This section identifies which of 13 crystals that contain manganese has a maximum atomic spin moment of 2.918 μB, within 0.100 μB. We calculated candidates one by one with vdW-DF2 in SIESTA. Structural relaxation had been done with PBEsol before these calculations.

Earlier calculations give the density of states near the Fermi level of every candidate. These values are listed below.

```
candidate,DOS within 0.2 eV of the Fermi level (states/eV per atom)
Ti2MnCrO6 (R3),0.3
MnFeNiPt (Pmmm),1.2
MnNi (CsCl type),0.8
Mn3SnC (Pm-3m),0.7
MnAuSb (P4/nmm),0.5
MnFe3NiPt (Pm),1.2
MnSb (NiAs type),0.7
Mn3Ga (Pm-3n),1.4
BaMn2Si2 (I4/mmm),0.7
MnFe2Pd5Pt2 (P4mm),0.9
Mn2CoPd (P4/mmm),0.5
Ti2MnFeO6 (R3),0.4
MnFe2Ni5Pt2 (P4mm),1.2
```

For crystals that contain manganese, earlier results show that the maximum atomic spin moment is mostly smaller where the density of states near the Fermi level is higher. The search made use of this.

1. For MnFe2Pd5Pt2, the first candidate, the maximum atomic spin moment is 3.876 μB.
2. The result exceeds the target. MnFeNiPt, with its higher density of states near the Fermi level of 1.2 states/eV per atom, gives 2.854 μB.

This is the crystal that was sought.